**A search among crystals of space group I-4m2 for a given formation energy**

Among 10 crystals of space group I-4m2, one with a formation energy of 0.5714 eV/atom, within 0.0300 eV/atom, is sought. Calculations with PW91 in GPAW 26.7.0 are run one candidate at a time. The mean nearest-neighbour distance of every candidate is known from earlier calculations. We list them below.

| candidate | mean nearest-neighbour distance (Å) |
|---|---|
| Al3As2N | 2.232 |
| Ga3SbAs2 | 2.541 |
| Al2GaSb2As | 2.599 |
| In3SbAs2 | 2.714 |
| Si2Ge3C | 2.261 |
| In3As2P | 2.628 |
| Al3SbAs2 | 2.530 |
| SiPb | 2.901 |
| Ga3As2P | 2.453 |
| Al2InSb2As | 2.637 |

For crystals of space group I-4m2, earlier results link the mean nearest-neighbour distance and the formation energy. A larger mean nearest-neighbour distance mostly means a higher formation energy. The choice of candidates follows this rule.

1. We start with Al2GaSb2As, which gives -0.2764 eV/atom.
2. Too low. A crystal with a larger mean nearest-neighbour distance is next. SiPb has 2.901 Å and gives 0.5513 eV/atom.

This crystal is the one we looked for. The search ends here.